To find which of 14 crystals of four elements reaches a formation energy of -1.12 eV/atom (within 0.07 eV/atom), candidates were run one by one with revPBE in GPAW 26.7.0. Earlier calculations give the volume per atom for every candidate, as listed below.

```
candidate    structure  volume per atom (Å³)
Al3SbAsP          Imm2                 25.02
Ta2VMoC2          P3m1                 13.06
Ta2NbVC2          P3m1                 13.47
In3SbAsP          Imm2                 31.13
Ta2VWC2           P3m1                 13.06
Y2MgAu2Sn         P3m1                 24.42
Si2Ge2PbC         P3m1                 21.45
Zr6AlSiC4        P-6m2                 15.73
YSc2InN4          P4mm                 12.94
ScAlCu2O4        P-3m1                 11.96
Ga3SbAsP          Imm2                 25.41
MgPb2SeS2         Immm                 25.54
Al3GaSb2As2       Cmm2                 27.26
Li2TaPO6            R3                  9.36
```

Earlier results for crystals of four elements show that those with a larger volume per atom mostly have a higher formation energy. This guides the choice of candidates.

A first calculation for Zr6AlSiC4 returns -0.86 eV/atom.

Next, YSc2InN4, picked for its smaller volume per atom of 12.94 Å³ because the last value was too high. It returns -1.11 eV/atom.

That matches the target of -1.12 eV/atom, and the search ends after two runs.